Finding the share of Sc replaced by Al that sets the bulk modulus of ScN (rock salt)

Question: at which share of Sc replaced by Al does the bulk modulus of ScN (rock salt) reach 241.91 GPa, within 2.00 GPa? We answer this with PBEsol calculations in Quantum ESPRESSO. Runs can be done at 0, 25, 50, 75 and 100 % and nowhere else. Any answer has to come from one of these settings.

We start at 25 %. The result is 218.80 GPa. The value is below the target. To find the direction, a second run is made at 0 %. The result is 214.65 GPa. We moved in the wrong direction. So we switch to the other side and try 50 %. The result is 225.61 GPa. The last change helped but did not reach the target. We go further, to 75 %, and get 241.11 GPa. This matches 241.91 GPa within the tolerance. No further runs are needed.